# Finding the biaxial strain in the (110) plane that gives Al2Cu (I4/mcm) the wanted mean nearest-neighbour distance

The question is simple to state: what biaxial strain in the (110) plane gives Al2Cu (I4/mcm) a mean nearest-neighbour distance of 2.538 Å, to within 0.002 Å? Calculations with PBEsol in VASP 6.6.1 provide the answer. I can only run the calculation at the following settings: 0, +1, +2 and +3 %.

I begin at +2 %, which gives 2.531 Å.

My result is too low at this point. Since stretching a crystal usually moves its atoms apart, the next setting should be +3 %. It gives 2.543 Å. No setting meets the tolerance. The target of 2.538 Å lies between the results for +2 % and +3 %, which are neighbours, but neither is close enough. The closest is +3 %, with 2.543 Å. A straight line between the two results reaches the target at about +2.6 %.